The aim is to identify, among 9 films with (001) faces, one with a work function of 4.449 eV within 0.020 eV, and to this end the candidates are calculated one at a time with WC in SIESTA. As a starting point, the table below collects the mean nearest-neighbour distance of each candidate, as obtained in earlier calculations.

| candidate | crystal structure | film | mean nearest-neighbour distance (Å) |
|---|---|---|---|
| NiCu(001) | P4/nmm | 21.1 Å | 2.450 |
| SrSi2(001) | P4_332 | 4.9 Å | 2.625 |
| FeCo(001) | Cmme | 7.9 Å | 2.376 |
| Co2SiGe(001) | P2_1 | 9.0 Å | 2.283 |
| Mg3Cu2O5(001) | – | 10 Å, Cu at the surface | 2.109 |
| NiGe(001) | Pnma | 8.5 Å | 2.347 |
| NiCu2(001) | Immm | 11.2 Å | 2.453 |
| Cu3AgPt(001) | – | 13 Å, Ag at the surface | 2.562 |
| SnAs(001) | rock salt | 14.3 Å | 2.809 |

Among films with (001) faces, a larger mean nearest-neighbour distance has mostly gone together with a smaller work function in earlier results, which provides a guide for the search.

1. The first candidate is Cu3AgPt(001), and its work function is calculated to be 4.078 eV.
2. This falls short of the target, and the search therefore turns to a crystal with a smaller mean nearest-neighbour distance, namely NiCu(001) (2.450 Å). Its result is 4.591 eV.
3. A linear estimate from the two latest results gives a mean nearest-neighbour distance of about 2.481 Å for the target, and NiCu2(001), which at 2.453 Å comes nearest among the remaining crystals, gives 4.479 eV.

Across the three runs carried out, no crystal met the requirement. The guiding rule and the values already obtained indicate that the desired mean nearest-neighbour distance should lie between 2.453 Å and 2.562 Å, and because none of the untried candidates falls inside these bounds, the search was brought to an end. The nearest value was found for NiCu2(001), namely 4.479 eV.